Screening crystals that contain tin for a target band gap

Which of 10 crystals that contain tin has a band gap of 0.61 eV, within 0.10 eV? We calculate the band gap one candidate at a time with LAK in VASP. The calculations start from structures that had already been relaxed with PBE. Each candidate's mean atomic mass, already known, appears in the table below.

```
candidate    structure  mean atomic mass (u)
Si4GeSn3            Pm                  67.6
SnSiO4              C2                  35.1
NbSnPb2O6       P4/mmm                  72.2
Sn2Se6C           C222                  80.4
Sr2HfSnO6        Fm-3m                  56.8
Sn3N4             P31c                  58.9
GeSnPb2           P3m1                 151.4
MgSnN2            P3m1                  42.8
Sr3Ti2SnO9      P4/mmm                  41.4
Ge2Sn2Te3Se         Cm                 105.6
```

For crystals that contain tin, earlier results indicate that the band gap is mostly smaller where the mean atomic mass is higher, and the search made use of this.

1. The search starts with Sn2Se6C, for which the band gap is 0.16 eV.
2. The value falls short of the target, so the next candidate has a lower mean atomic mass. This is Si4GeSn3, with 67.6 u, and it gives 0.18 eV.
3. Since the result lies below the target, we turn to a crystal with a lower mean atomic mass, namely Sr2HfSnO6 (56.8 u), which yields 4.86 eV.
4. With the result too high, the search moves to Sn3N4, whose mean atomic mass of 58.9 u is higher, and obtains 0.77 eV.

Taken together, the results so far and the rule that guided the search place the wanted crystal at a mean atomic mass between 58.9 u and 67.6 u, yet none of the candidates still untried falls in that interval. The closest result came from Sn3N4, at 0.77 eV, and the search ends here after four runs.